## Finding the strain along [1-100] under uniaxial stress that gives TiMoCN (P3m1) a chosen mean nearest-neighbour distance

Our question is at what strain along [1-100] under uniaxial stress the mean nearest-neighbour distance of TiMoCN (P3m1) reaches 2.1548 Å, allowing a tolerance of 0.0004 Å. To answer it, we run calculations with PBE in Quantum ESPRESSO 7.5. Only -1, -0.5, 0, +0.5 and +1 % are available as settings for the runs, and any answer must be chosen from among them.

Our first calculation, at +0.5 %, yields 2.1592 Å.

Because the current value is too high, we need to push it the other way. Here a basic physical fact helps: stretching a crystal usually moves its atoms apart. Following it, we choose −0.5 % and obtain 2.1547 Å.

That result is close enough to the target, 2.1548 Å, and the search ends after two runs.